The aim here is to find the biaxial strain in the (001) plane that gives NaLiPd6 (C2/m) a strain normal to the plane of −1.050 %, within 0.300 %. I ran the calculations with PET-OMat-S in UPET. The available settings are -2, -1, +1 and +2 %. No runs are possible between or beyond these values.

At +2 %, the first run gave −2.502 %. The value so far is too low. Since a crystal that is stretched in a plane usually gets thinner across it, I moved to +1 %, which gave −1.218 %. Since this lies within the tolerance, no further runs were needed. The search took two runs in total.